### Search over share of Mo replaced by W for a target mean nearest-neighbour distance of MoTe2 (single layer)

Calculations with PBEsol in Quantum ESPRESSO 7.5 were used to find at which share of Mo replaced by W the mean nearest-neighbour distance of MoTe2 (single layer) came to 2.7340 Å, within 0.0008 Å. The calculations could be set up only at the following settings: 0, 25, 50, 75 and 100 %.

The search began at 0 %, which gave 2.7253 Å. The value from the first run, made at the edge of the available settings, was too low. This left settings on one side only. 25 % came next and gave 2.7289 Å. The straight line through the two latest points met the target at about 60 %. At 50 %, the nearest available setting, the result was 2.7339 Å. This met the target within the tolerance. In all, three runs were made.